The question here is which of 8 crystals that contain rubidium has a band gap of 1.10 eV, within 0.10 eV. I calculated the band gap for one candidate at a time with r2SCAN+D3(BJ)-ATM in the unnamed plane-wave code. Before these calculations, I relaxed the crystal structures with PBE. For all candidates the mean atomic mass is known beforehand, as shown here.

| candidate | structure | mean atomic mass (u) |
|---|---|---|
| CsRbHgPdI6 | I-4m2 | 129 |
| Rb2HfI5Cl | I4mm | 113 |
| Rb2BrF | P4/mbm | 67 |
| Rb2HfI3Cl3 | Fmm2 | 93 |
| Rb2HfI2Cl4 | I4/mmm | 83 |
| Rb2HfCl6 | Fm-3m | 62 |
| CsRbHgPdI6 | P4/nmm | 129 |
| Rb2HfI6 | Fm-3m | 123 |

In earlier results for crystals that contain rubidium, those with a higher mean atomic mass mostly had a smaller band gap. I relied on this when choosing the next candidate. A first calculation for Rb2HfI5Cl gave 2.46 eV. This is too high, so I turned to a crystal with a higher mean atomic mass: CsRbHgPdI6 (I-4m2), whose mean atomic mass is 129 u. It gave 1.16 eV. This crystal is the one that was sought, and the search ended after two runs.